### Choosing the biaxial strain in the (100) plane for a target mean nearest-neighbour distance in Zr3N2O3 (Cmc2_1)

We want to know at what biaxial strain in the (100) plane the mean nearest-neighbour distance of Zr3N2O3 (Cmc2_1) comes to 2.101 Å, give or take 0.001 Å. To find out, we run MACE-MPA-0 in MACE. Runs can only be done at the following settings: -2, -1, 0, +1 and +2 %.

At 0 %, our first calculation gives 2.098 Å.

A value that is too low has to be corrected, and because stretching a crystal usually moves its atoms apart, the correction means going to +2 %. That run gives 2.103 Å.

A linear estimate from the last two runs points to about +1.2 %. We take +1 %, the closest available setting, and get 2.101 Å.

That falls within the tolerance, so the search is finished.